Screening crystals of space group P-3m1 by formation energy

The question for this part of the work was which of 12 crystals of space group P-3m1 reaches a formation energy of −0.506 eV/atom, within 0.100 eV/atom. We answered it with SevenNet-l3i5 calculations in SevenNet, one candidate after another. Previous calculations provide the mean nearest-neighbour distance for all candidates, which are summarised in the table that follows.

| candidate | mean nearest-neighbour distance (Å) |
|---|---|
| Ba2SrTi3O9 | 2.1650 |
| Cd3Te2Se | 2.9764 |
| ZrWMo2N4 | 2.2222 |
| Zn3Te2Se | 2.7923 |
| Al3Te2S | 2.7526 |
| LaAl2Pb2 | 2.9502 |
| Hf2NbO6 | 2.1908 |
| CuAu2Sn3 | 2.7537 |
| Mg2ZrHfSi2 | 2.7365 |
| CoPd | 2.5224 |
| Nb4BPTe2 | 2.5183 |
| Hf2NbN3 | 2.2340 |

The selection was guided by the trend seen earlier for crystals of space group P-3m1, in which a larger mean nearest-neighbour distance mostly comes with a higher formation energy. We began with Al3Te2S and obtained a formation energy of −0.244 eV/atom. This is too high, so we turned next to a crystal with a smaller mean nearest-neighbour distance, namely Mg2ZrHfSi2, whose mean nearest-neighbour distance is 2.7365 Å. It gave −0.230 eV/atom. Against our expectation, Mg2ZrHfSi2 took us further from the target, which shows that the mean nearest-neighbour distance is not the only factor involved. The search went on nonetheless. With the value above the target, we moved to CoPd, whose mean nearest-neighbour distance of 2.5224 Å is smaller, and found 0.032 eV/atom. The calculation for CoPd did not follow the rule of thumb and led away from the target, so the mean nearest-neighbour distance cannot be the whole story. We pressed on with the remaining candidates. With the value above the target, we moved to Nb4BPTe2, whose mean nearest-neighbour distance of 2.5183 Å is smaller, and found −0.554 eV/atom. The search therefore stopped with this crystal as the one being looked for.